# Which biaxial strain in the (0001) plane brings KZnP (P6_3/mmc) to the wanted volume per atom?

We calculate the volume per atom of KZnP (P6_3/mmc) with r2SCAN in GPAW 26.7.0 at several values of the biaxial strain in the (0001) plane, and stop when it reaches 24.3 Å³ within 0.1 Å³. We restrict the search to -1, 0, +1 and +2 %, since the setup allows runs at these settings only.

We begin with a run at 0 %, which gives 24.0 Å³.

The last run leaves the value too low. It is known that stretching a crystal usually gives it more volume. Accordingly, the next run takes +1 %, giving 24.3 Å³.

The result matches 24.3 Å³ within the tolerance, and the search stops after two runs.